# Screening crystals of three elements by minimum direct gap

The target is a minimum direct gap of 1.1 eV, within 0.1 eV, among 16 crystals of three elements. Each candidate's minimum direct gap is calculated in turn with r2SCAN in the unnamed plane-wave code. The mean nearest-neighbour distance for each candidate, from earlier calculations:

| candidate | mean nearest-neighbour distance (Å) |
|---|---|
| In2HgS4 (P-42m) | 2.50 |
| TiGeO4 (P6_3mc) | 1.74 |
| SiPb6O8 (F-43m) | 2.00 |
| HfSiS4 (I4_1/amd) | 2.20 |
| Zr3HfO8 (P-4m2) | 2.07 |
| SiGeSn (C2/m) | 2.47 |
| YCuO2 (P6_3/mmc) | 1.93 |
| Zn3Te2Se (P3m1) | 2.55 |
| MgGeAs2 (Pna2_1) | 2.47 |
| HfGeO4 (P2_1/c) | 1.92 |
| ZnGeN2 (Pna2_1) | 1.90 |
| MgV2O6 (C2/m) | 1.73 |
| Ca2In2O5 (Ima2) | 2.12 |
| HfSn3S8 (R-3m) | 2.57 |
| NaLuO2 (R-3m) | 2.30 |
| LiGaO2 (P6_3/mmc) | 1.82 |

In earlier results for crystals of three elements, the minimum direct gap was mostly smaller where the mean nearest-neighbour distance was larger. I took this as the guide for the search.

First candidate: LiGaO2, giving 3.5 eV. That is too high, so the next candidate has a larger mean nearest-neighbour distance: NaLuO2, at 2.30 Å. It gives 4.4 eV. Contrary to expectation from mean nearest-neighbour distance, the result for NaLuO2 lies further from the target. The search continues with another candidate. Since the value is too high, the next choice is HfSn3S8, whose mean nearest-neighbour distance is larger at 2.57 Å. The result is 1.1 eV. So this crystal is the one that was wanted, and no further candidates need to be checked.